We want to know the biaxial strain in the (001) plane at which YSc2InN4 (P4/mmm) has a density of 5.77 g/cm³, to within 0.01 g/cm³. The runs below were done with PBEsol in VASP 6.6.1. Results can be looked up for the settings -1, 0, +1 and +2 %, but not for any intermediate setting.

The first run, at +2 %, gives 5.69 g/cm³. Given that the value is too low and that stretching a crystal usually lowers its density, the appropriate next setting is +1 %. It yields 5.77 g/cm³. With this result the target of 5.77 g/cm³ is met, and the search ends.